The aim is to identify, among 11 point defects in crystals that contain selenium, a crystal with a change in volume per atom within 0.20 % of 1.33 %. The change in volume per atom is obtained with PBE+D3(BJ) in GPAW for a single candidate at a time. Earlier calculations provide the distance to the site's neighbours for every candidate. These values are given in the following table.

```
candidate   crystal structure                      defect  mean distance to neighbours (Å)
HfSnSeS3                 P3m1  Cl-doped, cell of 24 atoms                            2.659
WSeS                       Cm                    12.5% As                            2.553
Ga4SeS3                    Cm  Hg-doped, cell of 32 atoms                            2.615
Mo2Se3S                  P3m1  Re-doped, cell of 24 atoms                            2.515
Ga4Se3S                  P3m1  Cd-doped, cell of 32 atoms                            2.581
TaMo3Se2S6                 Pm                    16.7% As                            2.590
SnSeS                    P3m1   P-doped, cell of 24 atoms                            2.618
Mo4Se3S5                 P3m1  Bi-doped, cell of 36 atoms                            2.884
Sn2SeS3                    Cm  Al-doped, cell of 24 atoms                            2.471
GaInSe2                   R3m                    12.5% Sb                            2.803
SiSeS                    P3m1  Ga-doped, cell of 27 atoms                            2.499
```

The selection is guided by a trend found earlier for point defects in crystals that contain selenium: those with a larger distance to the site's neighbours tend to have a larger change in volume per atom.

The first candidate is Hg-doped Ga4SeS3, for which the change in volume per atom comes out as 0.22 %. Being too low, this result points to a crystal with a larger distance to the site's neighbours. The choice falls on P-doped SnSeS (2.618 Å), which yields -2.57 %. This runs counter to the guiding tendency: P-doped SnSeS is further from the target than before. The distance to the site's neighbours accounts for the result only in part, and the search continues. Since the value is too low, Bi-doped Mo4Se3S5 is calculated next, its distance to the site's neighbours (2.884 Å) being larger. The result is 1.20 %. The search thus ends with this crystal, whose value matches the target of 1.33 % within the tolerance.